This memo sets out a search among 9 crystals that contain antimony for a mean nearest-neighbour distance of 2.904 Å within 0.040 Å, calculating one candidate at a time with PBE in SIESTA. The following table gives the known mean atomic mass for every candidate.

| candidate | structure | mean atomic mass (u) |
|---|---|---|
| B3Sb2As | I-4m2 | 58.48 |
| SbPO5 | C2/c | 33.25 |
| AlIn5Sb6 | Cm | 110.97 |
| V2MnCoSb2 | R3m | 76.55 |
| GaIn3Sb4 | R3m | 112.65 |
| Ga2In3SbN6 | P3m1 | 57.48 |
| SbAsO5 | C2/c | 39.53 |
| Ag3Sb | Cu3Au type | 111.34 |
| SrPd2Sb2 | I4/mmm | 108.80 |

Past results for crystals that contain antimony suggest that a higher mean atomic mass mostly means a larger mean nearest-neighbour distance, and this is used to guide the search.

1. We began with V2MnCoSb2, which gives 2.481 Å.
2. The value falls short of the target. We therefore moved to SrPd2Sb2, whose mean atomic mass is higher at 108.80 u, and obtained 2.886 Å.

This is the crystal sought, and the search ends after two runs.